**Mn3TeO6 (R-3): density against biaxial strain in the (11-20) plane**

Question: at which biaxial strain in the (11-20) plane does the density of Mn3TeO6 (R-3) reach 5.126 g/cm³, within 0.006 g/cm³? We answer this with PET-OMat-S calculations in UPET 0.3.1. The list of possible settings is fixed: -2.25, -1.5, -0.75 and 0 %. Runs at other settings are not possible.

The search begins at 0 %, with a result of 5.087 g/cm³.
So far the result is too low. From physics, stretching a crystal usually lowers its density. The next setting is chosen on the side this points to. -0.75 % gives 5.129 g/cm³.
We have our setting. -0.75 % yields 5.129 g/cm³, within range of 5.126 g/cm³, after two runs.